## Density of ZrHfC2O8 (I-4m2) as a function of pressure

The target is a density of 6.06 g/cm³ for ZrHfC2O8 (I-4m2), with a tolerance of 0.01 g/cm³. The setting varied is pressure, and each point is calculated with SevenNet-0 in SevenNet 0.13.0. The accessible settings are limited to 0, 1.5, 3 and 6 GPa.

The first run, at 0 GPa, gives 6.01 g/cm³. The current value is too low. It is known that pressure raises the density. Accordingly, 3 GPa comes next and yields 6.11 g/cm³. A straight line through the two latest results crosses the target at roughly 1.5 GPa. With 1.5 GPa as the nearest available setting, the run gives 6.06 g/cm³. This meets the target within the tolerance, which ends the search.